**Tuning the lattice parameter a of AlN (rock salt) by share of N replaced by As**

Using LDA in VASP, we looked for the share of N replaced by As at which the lattice parameter a of AlN (rock salt) comes to 4.71 Å, allowing a deviation of 0.06 Å. The available runs are restricted to 0, 25, 50, 75 and 100 %, and intermediate settings were not computed.

At 0 %, the starting point, the result is 4.02 Å. With the first run at an extreme setting giving too low a value, there was only one way to go, and 25 % was run next, giving 4.41 Å. A linear estimate from the last two runs points to about 44 %. We used 50 %, as near to this as possible, and found 4.74 Å. That is close enough to the target, 4.71 Å, and the search stops here after three runs.